# Finding the biaxial strain in the (0001) plane that gives NaScO2 (R-3m) a chosen density

We want the biaxial strain in the (0001) plane at which NaScO2 (R-3m) has a density of 3.304 g/cm³. A deviation of up to 0.010 g/cm³ is acceptable. The calculations use PBE in Quantum ESPRESSO 7.5. Only the settings 0, +1.5, +3 and +4.5 % are open to us.

The first run, at 0 %, gives 3.455 g/cm³.
At this point the value is too high. A known fact helps here: stretching a crystal usually lowers its density. It points the search toward +1.5 %. The value for +1.5 % is 3.374 g/cm³.
A linear estimate from the last two runs points to about +2.8 %. The closest setting we can use is +3 %. The result there is 3.298 g/cm³.
That result is close enough to the target of 3.304 g/cm³. The search stops here.